A minimum direct gap of 2.319 eV, within 0.090 eV, is sought among 10 crystals of three elements, calculating the candidates one by one with LDA (VWN) in FLEUR MaX-R8.1. The crystal structures had been relaxed beforehand with PBEsol.

The candidates and their known mean atomic mass are these:

```
candidate	mean atomic mass (u)
Si3PbC4 (Pmm2)	42.44
GaAgO2 (P6_3/mmc)	52.40
GaIn3N4 (C2/m)	58.78
HfSi5N8 (I-4)	30.78
CsYTe2 (R-3m)	119.25
RbKO (P4/nmm)	46.85
AlInO3 (R3c)	37.96
CaCd2As2 (P-3m1)	82.95
Sc2AlN3 (Immm)	26.49
ScGaO3 (P6_3/mmc)	32.54
```

Since earlier results for crystals of three elements mostly pair a higher mean atomic mass with a smaller minimum direct gap, the search is steered accordingly. For GaIn3N4, the first candidate, the minimum direct gap comes out as 0.825 eV. This result is too low, so a crystal with a lower mean atomic mass is taken next: HfSi5N8, with a mean atomic mass of 30.78 u. It gives 3.413 eV. The last two results, joined by a straight line, point to a mean atomic mass of about 42.62 u. Of the remaining crystals, Si3PbC4, with 42.44 u, is closest and gives 1.173 eV. A straight line through the last two results puts the target at a mean atomic mass of about 36.47 u. Of the crystals left, AlInO3 comes nearest, at 37.96 u, and gives 2.430 eV. No untried candidate has a mean atomic mass between 37.96 u and 42.44 u, the interval indicated by the results and by the rule guiding the search. The search therefore stops, with the 2.430 eV of AlInO3 as the nearest result.